I search for the strain along [0001] under uniaxial stress at which the maximum zone-centre phonon frequency without LO shift of AlBN2 (P3m1) comes to 995.05 cm⁻¹, accepting a deviation of 3.00 cm⁻¹. Each run is a PBEsol calculation in VASP. I can only carry out calculations at -1.2, 0, +1.2 and +2.4 % and at no other setting.

The first run, at 0 %, gives 1018.59 cm⁻¹.

This is too high, and one run does not tell me which way to go, so I try +2.4 %. It gives 972.78 cm⁻¹.

The straight line through the last two runs crosses the target at about +1.2 %. I therefore calculate at +1.2 %, the nearest setting, which yields 995.99 cm⁻¹.

The run at +1.2 % gives 995.99 cm⁻¹, which lies within the tolerance. So the answer is +1.2 %, found in three runs.

All runs from the steps above are listed below in the order I made them.

```
strain (%)	max. phonon at Γ, no LO shift (cm⁻¹)
0	1018.59
2.4	972.78
1.2	995.99
```